**Selection by formation energy from crystals that contain chromium**

Candidates are taken from 13 crystals that contain chromium and calculated one by one with VASP 6.6.1 at the PBEsol level, until one has a formation energy within 0.090 eV/atom of -1.523 eV/atom.

Values of the mean nearest-neighbour distance, known from earlier calculations, are:

\begin{tabular}{lr}
\hline
candidate & mean nearest-neighbour distance (Å) \\
\hline
Cr2PdRu (P4/mmm) & 2.584 \\
CrMoO6 (Pmm2) & 1.721 \\
Cr3SnO8 (C2/m) & 1.902 \\
NbCrMo2C2 (P3m1) & 2.067 \\
CrWMo2O12 (P1) & 1.742 \\
KYCrO3 (Imm2) & 2.069 \\
Cr2AgTe4 (spinel) & 2.683 \\
Cr5Mo3 (P4/mmm) & 2.534 \\
CrSb (zinc blende) & 2.610 \\
TaCrC2 (R-3m) & 2.116 \\
CrSbO3 (P4mm) & 1.974 \\
CrMoO6 (P4/mmm) & 1.827 \\
HfCr3N4 (Pm-3m) & 2.121 \\
\hline
\end{tabular}

Among crystals that contain chromium, a larger mean nearest-neighbour distance has mostly gone with a higher formation energy in earlier results, and the search uses this.

CrWMo2O12 is calculated first. Result: -1.940 eV/atom. The result falls short of the target. The next choice, Cr3SnO8, has a larger mean nearest-neighbour distance of 1.902 Å and gives -1.883 eV/atom. Too low. Next candidate with a larger mean nearest-neighbour distance: NbCrMo2C2 (2.067 Å), result -0.214 eV/atom. A straight line through the last two results puts the target at a mean nearest-neighbour distance of about 1.938 Å. Of the candidates left, CrSbO3 comes nearest, at 1.974 Å, and it gives -1.514 eV/atom. The crystal sought has been found, after four runs.